# Tuning the effective electron mass of KS (P-62m) by share of K replaced by Cs

Find the share of K replaced by Cs at which KS (P-62m) has an effective electron mass of 0.566 mₑ, within 0.005 mₑ. The runs use PBEsol in VASP. The search is restricted to 0, 16.7, 50, 83.3 and 100 %, since no other settings can be run.

Run 1, at 100 %, gives 0.583 mₑ. Too high already at the end setting: this leaves only the settings on one side. Trying 50 % next gives 0.534 mₑ. A linear estimate gives about 83 %. The nearest setting that can be run is 83.3 %. It gives 0.567 mₑ. This is within the tolerance, and the search stops here, after three runs.